## Setting pressure to reach a given mean nearest-neighbour distance in PtSnSe2S2 (Pm)

Search over pressure for PtSnSe2S2 (Pm). Goal: mean nearest-neighbour distance = 2.4442 Å within 0.0020 Å. Runs: LDA, VASP. Runs are available only at 0, 2, 4 and 8 GPa.

Start at 0 GPa. Result: 2.4610 Å. Value so far is too high. Since pressure usually brings the atoms closer together, the next setting is 2 GPa, which gives 2.4567 Å. Estimate by straight line: 7.8 GPa. Next run at 8 GPa: 2.4394 Å. The results at 2 GPa and 8 GPa enclose the target, so 4 GPa is next. Result: 2.4508 Å. Between 4 GPa and 8 GPa, which are neighbours among the available settings, the result passes 2.4442 Å, but neither run is within tolerance. Best available: 8 GPa, 2.4394 Å. Estimated crossing by linear interpolation: about 6.3 GPa.